For NbC (WC type), the strain along [0001] under uniaxial stress is sought at which the mean nearest-neighbour distance equals 2.2608 Å within 0.0010 Å. All runs use r2SCAN in GPAW. The data cover the settings -1.6, -0.8, 0, +0.8 and +1.6 % and no others.

A first calculation at 0 % returns 2.2707 Å. So far the result is too high, and stretching a crystal usually moves its atoms apart. The search therefore moves to -0.8 %, which gives 2.2659 Å. On a straight line through the previous two results the target falls at about -1.65 %. Running at -1.6 %, the nearest setting, gives 2.2611 Å. That result meets the target of 2.2608 Å within the tolerance, so no further runs are needed.

In the table that follows, each run is given in the order it was carried out.

| strain (%) | mean nearest-neighbour distance (Å) |
|---|---|
| 0 | 2.2707 |
| -0.8 | 2.2659 |
| -1.6 | 2.2611 |